Search over share of Se replaced by S for a given bulk modulus of CdSe (zinc blende)

This search determines the share of Se replaced by S that gives CdSe (zinc blende) a bulk modulus of 58.15 GPa within 0.40 GPa. Each run is a PET-OMAD-S+D3(BJ) calculation in UPET. The available settings are limited to 0, 25, 50, 75 and 100 %.

At 0 %, the first calculation gives 56.32 GPa. Starting from an extreme setting gave a value that is too low. That leaves settings on one side only, and the next run, with 25 %, gives 57.97 GPa. This meets the target within the tolerance. The search ends after two runs.